Calculations with r2SCAN in VASP locate the biaxial strain in the (0001) plane at which the mean nearest-neighbour distance of RuBiO3 (R3c) comes to 2.1080 Å, accepting a deviation of 0.0010 Å. We compute this quantity only at -3, -1.5, 0, +1.5 and +3 %.

The search begins at −3 %, which yields 2.1055 Å. Because stretching a crystal usually moves its atoms apart and the present value is too low, we choose 0 % as the next setting. It gives 2.1137 Å.

The straight line through the two most recent points crosses the target at roughly −2.1 %. Running at −1.5 %, as close as the settings allow, gives 2.1082 Å. The result meets the tolerance, and no further runs are needed.